Which of the crystals of space group R3c has the wanted mean nearest-neighbour distance

We look among 13 crystals of space group R3c for one with a mean nearest-neighbour distance of 2.8603 Å, within 0.0400 Å. Each candidate is calculated separately with PET-OMat-S in UPET. The table lists the mean atomic mass of the candidates, which is known in advance.

| candidate | mean atomic mass (u) |
|---|---|
| TiAlO3 | 24.6 |
| TiGaO3 | 33.1 |
| BiFeO3 | 62.6 |
| KGaBr3 | 69.7 |
| VFeO3 | 31.0 |
| KHgBr3 | 95.9 |
| VCrO3 | 30.2 |
| CoRuO3 | 41.6 |
| GaInO3 | 46.5 |
| TiIrO3 | 57.6 |
| ScBiO3 | 60.4 |
| LiSbS3 | 45.0 |
| MgSiO3 | 20.1 |

In earlier work on crystals of space group R3c, crystals with a higher mean atomic mass mostly had a larger mean nearest-neighbour distance. We rely on this trend, within crystals of space group R3c, to pick the next candidate.

For LiSbS3, the first crystal we calculate, the mean nearest-neighbour distance is 2.5097 Å. With the value too low, the next choice is BiFeO3, which has a higher mean atomic mass of 62.6 u and gives 2.0608 Å. Against the expected trend, BiFeO3 takes us further from the target. The mean atomic mass alone does not decide the outcome, and we go on. With the value too low, the next choice is KHgBr3, which has a higher mean atomic mass of 95.9 u and gives 2.8971 Å. This crystal matches the target of 2.8603 Å, and the search ends after three runs.